### Crystals of space group Pbca selected by lattice parameter a

Calculations with PET-MAD-S 1.6 in UPET, carried out for one candidate at a time, are used to find which of 10 crystals of space group Pbca has a lattice parameter a of 5.136 Å within 0.060 Å.

The mean atomic mass of each candidate is already known and is listed below.

| candidate | mean atomic mass (u) |
|---|---|
| GeO2 | 34.88 |
| SnO2 | 50.24 |
| CdAs | 93.67 |
| TiO2 | 26.62 |
| ZnAs | 70.15 |
| SiO2 | 20.03 |
| In2O3 | 55.53 |
| AuSn2 | 144.80 |
| PdSe2 | 88.12 |
| ZnBi | 137.18 |

Earlier results for crystals of space group Pbca show that those with a higher mean atomic mass mostly have a larger lattice parameter a. This trend guides the choice of candidates.

The search begins with ZnAs, whose lattice parameter a comes out as 5.690 Å.

Since the result is too high, TiO2 is chosen next for its lower mean atomic mass (26.62 u). Its calculation yields 5.123 Å.

This crystal is therefore the one sought, and the search ends.